### Screening crystals of space group P3m1 for a given density

We search 16 crystals of space group P3m1 for a density of 5.64 g/cm³, allowing 0.10 g/cm³. The density of each candidate is computed separately with PET-OMAD-S+D3(BJ) in UPET 0.3.1.

The following table gives the known mean atomic mass for all candidates.

```
candidate,mean atomic mass (u)
AlGa2In3AsN5,54.65
Cd2TeS,96.12
AlIn2AsP2,65.58
Ga2AsP,61.34
MgZn2SeS2,49.69
ScGaP2,44.16
Mg6Cd2Se3S5,47.99
Al5InSb6,81.69
Al2SbP,51.67
ZnCd2HgS4,77.38
Al4Te2SeS,59.27
ZnCdTeSe,96.09
Al5InP6,36.30
Si2PbC3,49.90
Bi2TeSe,156.13
AlIn2Sb3,103.65
```

The choice is guided by earlier results for crystals of space group P3m1: where the mean atomic mass is higher, the density is mostly higher as well.

The first candidate is Mg6Cd2Se3S5, and its density comes out as 3.38 g/cm³. This is too low, so the next candidate has a higher mean atomic mass: Cd2TeS, with 96.12 u. It gives 5.66 g/cm³. This is within the tolerance, so this crystal is the one sought.